At what strain along [0001] under uniaxial stress does the density of Th2Sn3Bi3 (R-3m) reach 10.263 g/cm³, within 0.010 g/cm³? Calculations with PET-OMat-S in UPET answer the question. The calculations could be run only at -3, -1.5, 0, +1.5 and +3 %.

We start at 0 %. The result is 10.324 g/cm³. The value stands too high at this point. Because stretching a crystal usually lowers its density, the right move is clear. The search goes to +1.5 %. There it finds 10.259 g/cm³.

That counts as a match for 10.263 g/cm³. The search stops after two runs. Interpolation between the runs suggests that +1.41 % would give exactly 10.263 g/cm³.